A search over crystals of space group P-3m1 for a given mean nearest-neighbour distance

Among 13 crystals of space group P-3m1, one is sought with a mean nearest-neighbour distance of 2.62 Å, within 0.04 Å. Since each mean nearest-neighbour distance must be calculated with SevenNet-l3i5 in SevenNet 0.13.0, the candidates are taken one by one. Each candidate's mean atomic mass is available beforehand and is shown in the table.

| candidate | mean atomic mass (u) |
|---|---|
| ZrCrSb2 | 96.7 |
| Hf2TiC3 | 73.5 |
| Ba3SrMn4O12 | 45.6 |
| Ca9GeSn2O3 | 47.9 |
| Ca4Nb2O9 | 32.7 |
| Nb2SiN3 | 42.7 |
| Mg3Bi2 | 98.2 |
| SrHfI2 | 130.0 |
| Nb7CrN8 | 50.9 |
| Co2IrSi6 | 53.2 |
| Gd2O3 | 72.5 |
| In3Ni2 | 92.4 |
| FeCo5 | 58.4 |

For crystals of space group P-3m1, earlier results indicate that a higher mean atomic mass mostly goes with a larger mean nearest-neighbour distance, and the choice of candidates is guided by this.

We begin with Gd2O3, which gives 2.33 Å. Since the value lies below the target, ZrCrSb2 follows, with its higher mean atomic mass of 96.7 u. It yields 2.78 Å. According to a straight line through the last two points, the target lies at a mean atomic mass of about 88.1 u. The remaining candidate closest to this is In3Ni2 (92.4 u), giving 2.64 Å. With this value the target of 2.62 Å is met within the tolerance, and this crystal is taken as the one sought.